### Finding the biaxial strain in the (001) plane that gives ZrN (rock salt) a chosen volume per atom

The aim is to find the biaxial strain in the (001) plane at which ZrN (rock salt) has a volume per atom of 12.24 Å³, within 0.03 Å³. The runs use RPBE in GPAW 26.7.0. Runs can be made at 0, +1, +2 and +3 % only.

A first calculation at +2 % yields 12.63 Å³. So far the value was too high. The search moved to +1 % because stretching a crystal usually gives it more volume. This run gave 12.43 Å³. A linear estimate from the last two runs puts the target near +0.1 %. The closest setting is 0 %, which gives 12.24 Å³. This is within the tolerance, and the search ended.